Screening crystals of space group P4/mmm for a given bulk modulus

This section searches 13 crystals of space group P4/mmm for a crystal with a bulk modulus of 118.35 GPa, allowing a deviation of 8.00 GPa. Calculations with PBEsol in VASP 6.6.1 are carried out for one candidate after another.

Values of the volume per atom for the candidates are known from earlier calculations and are collected below.

```
candidate  volume per atom (Å³)
Sc2AgRh                   17.66
ZrCrN2                    10.54
TaMoCN                    10.43
NbRuMo2                   15.34
TaPd                      15.76
Sc3GaN4                   10.83
Li5AgSO2                  12.90
K2BrF                     28.87
ZrPbSeO2                  18.61
TiRu2Mo                   14.25
CoIrSi4                   13.80
TiIn                      18.42
ScH2F                     15.01
```

Among crystals of space group P4/mmm, a larger volume per atom has mostly gone with a lower bulk modulus in earlier results, and the search makes use of this. The first calculation is made for TaPd and yields 230.69 GPa. The result lies above the target, so the search turns to TiIn, whose volume per atom of 18.42 Å³ is larger. Its calculated value is 109.12 GPa. Since the result is below the target, a crystal with a smaller volume per atom is chosen next. This is Sc2AgRh, whose volume per atom is 17.66 Å³, and its result is 120.83 GPa. This crystal meets the target of 118.35 GPa within the tolerance, and the search ends after three runs.